The task is to find the isotropic strain at which AlN (wurtzite) has a volume per atom of 9.71 Å³, allowing a deviation of 0.05 Å³. To do so, we perform calculations with PBEsol in the unnamed plane-wave code. It should be kept in mind that runs are possible at -3, -2.4, -1.8, -1.2, -0.6 and 0 % and at no other settings.

The first run, at 0 %, gives 10.46 Å³. Our result is too high, and we use what is known to decide the next step. As a stretched lattice has more volume per atom, the appropriate setting is -1.8 %. With it we obtain 9.91 Å³. A linear estimate from the last two runs places the target near -2.45 %. The closest setting we can use is -2.4 %, and there the result is 9.73 Å³. Since this value is close enough to the target of 9.71 Å³, the search is complete. It took three runs.